For Ti2GeC (P6_3/mmc), we seek the pressure at which the density comes to 6.126 g/cm³ within 0.020 g/cm³, using PBEsol calculations in the unnamed plane-wave code. Calculations are available only at 0, 3, 6, 9 and 12 GPa, so the answer must be chosen from these settings.

The search begins at 0 GPa with a value of 5.760 g/cm³. It is known that pressure raises the density. The present value is too low, so the search moves to 3 GPa and obtains 5.860 g/cm³. The last two points, joined by a straight line, meet the target at roughly 11.0 GPa. The closest available setting is 12 GPa, with a result of 6.131 g/cm³. This agrees with the target of 6.126 g/cm³ within the tolerance, so the search ends after three runs.